This search goes through 13 crystals of space group I-42d looking for a maximum zone-centre phonon frequency without LO shift of 321.24 cm⁻¹ within 20.00 cm⁻¹. The maximum zone-centre phonon frequency without LO shift of each candidate comes from a separate PET-MAD-S 1.6 calculation in UPET. Here is the volume per atom for each candidate, as found in earlier calculations.

| candidate | volume per atom (Å³) |
|---|---|
| AgBSe2 | 19.13 |
| ScAgSe2 | 27.68 |
| NaBO2 | 8.43 |
| GaCuS2 | 18.64 |
| SiPbP2 | 22.89 |
| ScInN2 | 15.11 |
| GeSnN2 | 14.42 |
| CuSbN2 | 13.22 |
| NaGaS2 | 22.77 |
| InAuTe2 | 33.28 |
| YCuTe2 | 33.07 |
| YCuS2 | 23.06 |
| CaLa2Se4 | 26.57 |

Earlier results for crystals of space group I-42d show that those with a larger volume per atom mostly have a lower maximum zone-centre phonon frequency without LO shift. This guides which candidate to try next.

Our first calculation is for NaGaS2, with a result of 371.35 cm⁻¹. That is too high, so we move to a crystal with a larger volume per atom: YCuS2, at 23.06 Å³. It gives 319.78 cm⁻¹. The result lies within the tolerance, which makes this crystal the answer.